Which of these 12 crystals that contain indium has a longitudinal speed of sound of 3.7 km/s, within 0.1 km/s? I answered this with MACE-MPA-0 calculations in MACE, one candidate after another.

The mean nearest-neighbour distance of each candidate is known from earlier calculations:

```
candidate            mean nearest-neighbour distance (Å)
AlGa4InP6 (R3)                                      2.40
Ba10Al10InSb (Pmm2)                                 3.18
GaIn3Sb2As2 (P3m1)                                  2.68
Y2Sc2InN5 (P1)                                      2.30
In3AsPN (Cm)                                        2.37
In3Au3Sb2 (Pmm2)                                    2.79
Al5InP4N2 (Pm)                                      2.13
Y2InCu3O6 (C2/m)                                    1.95
Y3Sc2In3O12 (R3)                                    2.15
Al2In2SbAs2P (P1)                                   2.51
In4SbP3 (P-43m)                                     2.64
Ga3In5Ir4 (P-43m)                                   2.69
```

Earlier results for crystals that contain indium show that those with a larger mean nearest-neighbour distance mostly have a lower longitudinal speed of sound. I use this to guide the choice.

My first calculation is for In4SbP3. The result is 4.3 km/s. Too high, so I move to a larger mean nearest-neighbour distance and pick In3Au3Sb2 (2.79 Å). The result is 2.6 km/s. The last two results define a straight line that reaches the target at a mean nearest-neighbour distance of about 2.69 Å. Of the candidates not yet calculated, Ga3In5Ir4 (2.69 Å) is closest, and its result is 3.3 km/s. Going by a straight line through the last two results, the target lies near a mean nearest-neighbour distance of 2.63 Å. The closest remaining candidate is GaIn3Sb2As2, at 2.68 Å, which gives 3.7 km/s. This crystal meets the target within the tolerance, and I stopped after four runs.